Calculations with r2SCAN in the unnamed plane-wave code are used to find a suitable biaxial strain in the (0001) plane for Lu (hcp). The target is a c-axis phonon-limited resistivity at 300 K of 30.43 μΩ cm. The tolerance is 0.10 μΩ cm. The available settings are limited to 0, +1, +2 and +3 %.

A first calculation is made at 0 %. It returns 31.99 μΩ cm. With +1 %, the second run gives 30.44 μΩ cm. It is chosen because the first run, made at the end of the range, gave a value that is too high. Only one side of the range was left to search. The target of 30.43 μΩ cm is reached within the tolerance. The search stops after two runs.